Calculations with HSE06 in the unnamed code are made, candidate by candidate, to find which of 9 crystals of three elements reaches a minimum direct gap of 3.652 eV within 0.100 eV. Structural relaxation had been carried out separately, with rVV10, prior to these calculations.

Each candidate is listed below with its known mean atomic mass.

| candidate | structure | mean atomic mass (u) |
|---|---|---|
| MoSnS4 | P-6m2 | 57.1 |
| SnSeS | Cm | 76.6 |
| Sb2TeSe | P3m1 | 112.5 |
| Sc2Ge2Te5 | P-3m1 | 97.0 |
| Ge3Se2S4 | P-3m1 | 56.0 |
| WMoO6 | Pmc2_1 | 47.0 |
| AlB3N4 | C2/m | 14.4 |
| GeSnSe2 | Pmn2_1 | 87.3 |
| ZrPtS4 | P2/m | 69.1 |

For crystals of three elements, earlier results indicate that the minimum direct gap is mostly smaller where the mean atomic mass is higher. Candidates are chosen accordingly.

The minimum direct gap of Sc2Ge2Te5, taken first, comes out as 1.114 eV. A lower mean atomic mass is sought because the last value is too low. The candidate WMoO6 (47.0 u) is taken and gives 3.627 eV. This crystal is therefore the one sought, and the search ends after two runs.